The aim is a volume per atom of 18.03 Å³ for Cu2SeS (P3m1), with a tolerance of 0.03 Å³. The required biaxial strain in the (0001) plane is located by a series of SevenNet-0 calculations in SevenNet 0.13.0. The settings considered here are restricted to -2.25, -1.5, -0.75 and 0 %.

At 0 %, a value of 18.43 Å³ is obtained. It is known that stretching a crystal usually gives it more volume. With the current value too high, the calculation was therefore repeated at -1.5 %, which yielded 18.11 Å³. The previous step fell short in the right direction. The next run is therefore made at -2.25 %, giving 17.97 Å³. The results for -2.25 % and -1.5 % lie on either side of 18.03 Å³, and no other settings are available between them. Since both miss the tolerance, the search is concluded without success. The closer result, 17.97 Å³, belongs to -2.25 %, and a linear estimate places the target near -1.93 %.